Target: a maximum zone-centre phonon frequency without LO shift of 179.9 cm⁻¹, within 20.0 cm⁻¹. Candidates: 12 crystals of space group Pmm2. Method: LDA in SIESTA, one candidate at a time.

The table lists the mean nearest-neighbour distance of each candidate from earlier calculations.

| candidate | mean nearest-neighbour distance (Å) |
|---|---|
| MgSn3O4 | 2.1051 |
| AlGaPN | 2.0540 |
| ZrTiI2N2 | 2.3125 |
| ZnHgTeSe | 2.5682 |
| KGaSO | 2.1549 |
| AlInAsP | 2.4389 |
| TaNbN2 | 2.1931 |
| InAg3 | 2.8495 |
| CdHgTeSe | 2.6881 |
| MgHgTeSe | 2.6531 |
| TiMoN2 | 2.1225 |
| Zn3CuSn2 | 2.5589 |

The choice follows a trend seen in earlier results for crystals of space group Pmm2. When the mean nearest-neighbour distance is larger, the maximum zone-centre phonon frequency without LO shift is mostly lower.

Candidate 1 is MgHgTeSe, with a result of 284.9 cm⁻¹.

This is too high. So a crystal with a larger mean nearest-neighbour distance is next: InAg3, with 2.8495 Å. It gives 187.9 cm⁻¹.

The search is complete. This is the crystal it was looking for.